Goal for Nb2C (CdI2 type): find the pressure that gives a volume per atom of 13.50 Å³, to within 0.03 Å³. Runs are done in Quantum ESPRESSO at the PBE level. The available settings are 0, 3, 6 and 12 GPa, and no others can be run.

Starting at 0 GPa, the calculation gives 14.18 Å³. Pressure lowers the volume per atom. With the value too high, that points to 3 GPa as the next setting. Result: 13.99 Å³. Drawing a straight line through the two latest results points to roughly 10.7 GPa. At 12 GPa, the nearest setting, the value is 13.50 Å³. This meets the target of 13.50 Å³. Search ends.